Finding the pressure that gives CO2 (rutile) a chosen density

I wanted to know at which pressure the density of CO2 (rutile) reaches 1.897 g/cm³, within 0.030 g/cm³. I answered this with calculations using PBEsol+D3(BJ)-ATM in the unnamed plane-wave code. I can only run the calculation at the following settings: 0, 1, 2 and 4 GPa.

I started at 4 GPa, which gives 2.154 g/cm³. So far the value is too high. Since pressure raises the density, I moved to 1 GPa, which gives 1.838 g/cm³. The linear estimate from the last two runs is about 1.6 GPa. I used 2 GPa, the nearest setting available, and it gives 1.972 g/cm³. The target of 1.897 g/cm³ lies between the results for 1 GPa and 2 GPa, two neighbouring settings, but neither result is within the tolerance. The closer of the two is 1 GPa, with 1.838 g/cm³. A straight line between the two results reaches 1.897 g/cm³ at about 1.4 GPa.